There are 10 candidates, all crystals that contain gallium. The goal is an elastic constant C12 of 36 GPa, with a tolerance of 5 GPa. Calculations use PET-OMAD-S+D3(BJ) in UPET, one crystal at a time.

The table lists the mean nearest-neighbour distance for each candidate. The values come from earlier calculations.

| candidate | mean nearest-neighbour distance (Å) |
|---|---|
| Ga5In3N8 (P3m1) | 1.98 |
| GaBiSO6 (P312) | 1.79 |
| GaB5N6 (P-62m) | 1.49 |
| Y2ScGaN4 (R-3m) | 2.26 |
| AlGa2As2P (I-4m2) | 2.39 |
| GaAlP2 (R3m) | 2.34 |
| Ga6As5P (P3m1) | 2.40 |
| AlGa4Sb5 (R3m) | 2.62 |
| GaAs (zinc blende) | 2.43 |
| YScGaN3 (P3m1) | 2.22 |

For crystals that contain gallium, mean nearest-neighbour distance and elastic constant C12 tend to move in opposite directions. Earlier results show a larger mean nearest-neighbour distance mostly paired with a lower elastic constant C12. This steers the choice.

The opening candidate, GaB5N6, yields 276 GPa. The result is too high. Next is AlGa4Sb5, with a larger mean nearest-neighbour distance (2.62 Å). It gives 36 GPa. This crystal meets the target of 36 GPa. The search stops.